The target is a formation energy of -0.443 eV/atom ± 0.080 eV/atom. Among 10 crystals of space group P1, candidates are calculated one by one using PBEsol (VASP). Known values of mean atomic mass for all candidates are as follows.

\begin{tabular}{lr}
\hline
candidate & mean atomic mass (u) \\
\hline
ZrW3O8 & 64 \\
Li4SiGeS6 & 27 \\
Zn4PC4N7 & 27 \\
Zn3Cd3Te4SeS & 96 \\
AlAgTeS & 74 \\
SiGe10Pb & 80 \\
NaLi7HfO6 & 23 \\
ScGa2InN4 & 44 \\
LiAgCO3 & 29 \\
Ni4Bi3AsP4 & 88 \\
\hline
\end{tabular}

Earlier results for crystals of space group P1 show that a higher mean atomic mass mostly accompanies a higher formation energy. This trend guides the choice of candidates.

1. For LiAgCO3, the first candidate, the calculated formation energy is -1.339 eV/atom.
2. The result is too low. Next is a crystal with a higher mean atomic mass: ZrW3O8, with 64 u. It gives -2.131 eV/atom.
3. ZrW3O8 departs from the assumed trend, so factors other than mean atomic mass also contribute. The search continues. Since the value fell short of the target, Zn3Cd3Te4SeS was chosen for its higher mean atomic mass of 96 u. The result was -0.430 eV/atom.

With this result, the crystal matching the target of -0.443 eV/atom is found.